We search 14 crystals that contain lead for one with a minimum direct gap of 1.48 eV within 0.10 eV, calculating the minimum direct gap with LDA in GPAW for one candidate at a time. A relaxation with r2SCAN provides the crystal structures used here. We list the known mean atomic mass of all candidates below.

| candidate | structure | mean atomic mass (u) |
|---|---|---|
| PbBrCl | P4/nmm | 107.52 |
| MgPbTeSe | R3m | 109.52 |
| GePbH2O4 | I-42d | 43.23 |
| PbSO3 | P2_1/m | 57.45 |
| CdPbS2 | P3m1 | 95.93 |
| Cs2CdPbBr6 | P4/mmm | 106.49 |
| SrPbTe2 | R-3m | 137.50 |
| ZrTiPb2O6 | Fm-3m | 64.95 |
| Al2PbB2O7 | R32 | 32.90 |
| PbZrO3 | Pnma | 69.28 |
| BaZr2PbO6 | Fm-3m | 62.30 |
| Mg2PbTe2Se | Imm2 | 98.33 |
| SnPbO3 | cubic perovskite | 74.78 |
| HfSnPb2O6 | P4/mmm | 80.76 |

In earlier results for crystals that contain lead, the minimum direct gap is mostly smaller where the mean atomic mass is higher. This guides which candidate we examine next.

For PbBrCl, the first candidate, we obtain a minimum direct gap of 2.61 eV. Being above the target, this points to a crystal with a higher mean atomic mass, and SrPbTe2, at 137.50 u, yields 1.42 eV. This crystal is the one sought, and the search ends.